Strain along [11-20] under uniaxial stress required for a specified minimum direct gap in GaSe (P-6m2)

Target: a minimum direct gap of 1.05 eV for GaSe (P-6m2), tolerance 0.01 eV. Variable: strain along [11-20] under uniaxial stress. Calculations: PBE+D3(BJ) in GPAW 26.7.0. Only the settings -3, -2, -1 and 0 % can be run.

At -2 %, the first result is 0.97 eV. Since the result falls short of the target and a single point gives no direction, a probe at -1 % follows. It returns 0.88 eV. Drawing a straight line through the last two points puts the target near -2.9 %. The run at -3 %, the closest available setting, gives 1.05 eV. This is within tolerance of the target, and the search ends.